**A search over the strain along [001] under uniaxial stress for a target mean nearest-neighbour distance of Nb3WC2 (Cm)**

The aim is to find the strain along [001] under uniaxial stress at which the mean nearest-neighbour distance of Nb3WC2 (Cm) equals 2.163 Å to within 0.001 Å. I use PET-OMat-S calculations carried out with UPET 0.3.1. For this question I was limited to -1, -0.5, 0, +0.5 and +1 %.

At 0 %, the first calculation yields 2.167 Å.

At this point my result was too high. It is known that stretching a crystal usually moves its atoms apart, so the next setting I chose was −0.5 %, and it yielded 2.163 Å.

This is close enough to 2.163 Å to meet the tolerance, and I stopped there.